The pressure at which SrF2 (fluorite) has a minimum direct gap of 10.014 eV (tolerance 0.050 eV) is determined from a series of HSE06+D3(BJ) calculations with VASP 6.6.1. The calculations used structures previously relaxed with PBEsol. Calculations are available only at 0, 5, 10, 15 and 20 GPa.

An initial calculation at 0 GPa gives 9.236 eV.

Run 1 was placed at a boundary setting and returned a value below the target. All remaining candidates lie on one side of it. The next run, at 5 GPa, returned 9.586 eV.

A straight line through the last two runs reaches the target at about 11.1 GPa. The nearest available setting is 10 GPa, which gives 9.868 eV.

A further step in the same direction, to 20 GPa, gives 10.321 eV.

The straight line through the previous two results meets the target at roughly 13.2 GPa, so the next run is at 15 GPa, the closest setting available. It gives 10.111 eV.

The target 10.014 eV lies between the results for 10 GPa and 15 GPa, which are adjacent settings. Neither is within the tolerance. Of the two, 15 GPa is closer (10.111 eV). A straight line between them gives about 13.0 GPa for the target.